### Finding the strain along [100] under uniaxial stress at which Mn4TeSe3 (Pmm2) reaches a target density

At which strain along [100] under uniaxial stress does the density of Mn4TeSe3 (Pmm2) reach 5.865 g/cm³, within 0.004 g/cm³? Calculations with MACE-MPA-0 in MACE answer this. Runs can only be done at -3.6, -2.4, -1.2 and 0 %. Nothing in between is available.

The search begins at 0 %, with a result of 5.784 g/cm³. So far the result is too low. It is known that stretching a crystal usually lowers its density. This points to -1.2 % as the next setting, and it gives 5.811 g/cm³.

A straight line through the two latest runs crosses the target at about -3.6 %. The run at -3.6 %, nearest to this, gives 5.868 g/cm³. This meets the tolerance, which ends the search after three runs.